## Selecting from crystals that contain aluminium by minimum direct gap

Given 10 crystals that contain aluminium, we look for one whose minimum direct gap equals 0.9 eV within 0.2 eV, calculating candidates one by one with rSCAN in VASP. The geometries used here come from an earlier relaxation with PBE. The mean atomic mass is already known for each candidate:

```
candidate     structure  mean atomic mass (u)
AlGaCu2O4         P-3m1                 35.97
YSc2Al2InN6          C2                 35.97
AlGa2InS6            Cm                 47.36
Al3GaB2As6           Cm                 51.82
AlN            wurtzite                 20.49
Al2In2SbAs2P       Pmm2                 73.27
Al2In3BP6            Cm                 49.59
LaLuAl2O6          Imm2                 46.38
Y3Al2InN6          P3m1                 43.30
AlGa2SbAs2         Imm2                 73.01
```

Among crystals that contain aluminium, a higher mean atomic mass mostly goes with a smaller minimum direct gap, according to earlier results. The search uses this rule.

The first run concerns Y3Al2InN6 and gives 1.5 eV. The value exceeds the target, so the choice moves to a higher mean atomic mass. Al2In3BP6 (49.59 u) gives 0.8 eV. The result for Al2In3BP6, 0.8 eV, satisfies the condition. The search ends after two runs.